The share of Ni replaced by Pd at which the volume per atom of NiSi2 (fluorite) reaches 14.4 Å³, within 0.1 Å³, is sought. It is determined by calculations with PBEsol in the unnamed code. Runs are limited to the following settings: 0, 25, 50, 75 and 100 %.

The search is begun at 75 %, where 15.2 Å³ is found. This is too high. Since one run does not show which direction to take, a second run is made at 25 %, giving 13.8 Å³. A linear estimate from the last two results places the target near 46 %. The closest setting available is 50 %, which yields 14.4 Å³. The result agrees with the target, 14.4 Å³, to within the tolerance. The search is therefore stopped.